Among 14 crystals of two elements, I looked for one with a density of 16.1 g/cm³, within 0.4 g/cm³. I calculated the density with HSE06 in the unnamed plane-wave code, one candidate at a time. Each candidate is listed below with its mean atomic mass, known in advance.

<table>
<tr><th>candidate</th><th>mean atomic mass (u)</th></tr>
<tr><td>NbAu3 (P4/mmm)</td><td>170.95</td></tr>
<tr><td>PdSe2 (Pa-3)</td><td>88.12</td></tr>
<tr><td>TaNb6 (I4/mmm)</td><td>105.48</td></tr>
<tr><td>PtMo (Pmma)</td><td>145.52</td></tr>
<tr><td>Ta2Mo3 (I4/mmm)</td><td>129.95</td></tr>
<tr><td>TaN (NiAs type)</td><td>97.48</td></tr>
<tr><td>SiGe5 (Imm2)</td><td>65.21</td></tr>
<tr><td>V2Sn (I4/mmm)</td><td>73.53</td></tr>
<tr><td>Zr2N (CdI2 type)</td><td>65.48</td></tr>
<tr><td>PtSi2 (fluorite)</td><td>83.75</td></tr>
<tr><td>SnO2 (C2/m)</td><td>50.24</td></tr>
<tr><td>Ag3Sn (Pmmn)</td><td>110.58</td></tr>
<tr><td>Zr3Sn (Pm-3n)</td><td>98.10</td></tr>
<tr><td>IrS2 (rutile)</td><td>85.45</td></tr>
</table>

Earlier results show that, among crystals of two elements, a higher mean atomic mass mostly goes with a higher density. This guided which candidate I tried next. First I calculated IrS2 and got 8.2 g/cm³. Since the result was too low, the next candidate needed a higher mean atomic mass. I chose PtMo, with 145.52 u, and got 16.2 g/cm³. PtMo gives 16.2 g/cm³, close enough to 16.1 g/cm³. In total I needed two runs.